We require a crystal, from 10 crystals of three elements, whose volume per atom is 27.9 Å³ (tolerance 0.8 Å³). Each candidate is calculated in turn with UPET 0.3.1 at the PET-OMat-S+D3(BJ) level. Each candidate's mean atomic mass is known in advance, as shown here.

| candidate | structure | mean atomic mass (u) |
|---|---|---|
| Sc5InN6 | P4/mmm | 35.30 |
| Hg6TeS5 | C2 | 124.29 |
| K3LiGe4 | Pnma | 51.84 |
| Bi3Te2S | P-3m1 | 152.37 |
| NbBiI8 | C2/m | 131.71 |
| ZrSiO4 | Amm2 | 30.55 |
| TaNb2P3 | Cm | 76.61 |
| LiZnAs | half-Heusler | 49.08 |
| CaMgF4 | Cmc2_1 | 23.40 |
| MoTeSe | P-3m1 | 100.84 |

In crystals of three elements, earlier calculations show the volume per atom tending to be larger when the mean atomic mass is higher. Candidates are chosen with this in mind.

The first candidate is CaMgF4, with a volume per atom of 12.6 Å³. This is below the target, so a crystal with a higher mean atomic mass was chosen next: MoTeSe, whose mean atomic mass is 100.84 u. It gives 22.0 Å³. From the last two results, a linear estimate puts the target at a mean atomic mass of roughly 149.45 u. Among those left, Bi3Te2S is nearest with 152.37 u. It yielded 31.5 Å³. The straight line through the two latest results meets the target at a mean atomic mass of about 132.84 u. Among the remaining crystals NbBiI8, with 131.71 u, is closest, and its result is 38.9 Å³. NbBiI8 went the wrong way, against the expected trend. Evidently the mean atomic mass does not decide the matter alone. Being too high, this points towards a lower mean atomic mass. The candidate Hg6TeS5, with a mean atomic mass of 124.29 u, gives 27.3 Å³. This crystal fits the target, and the search stops here.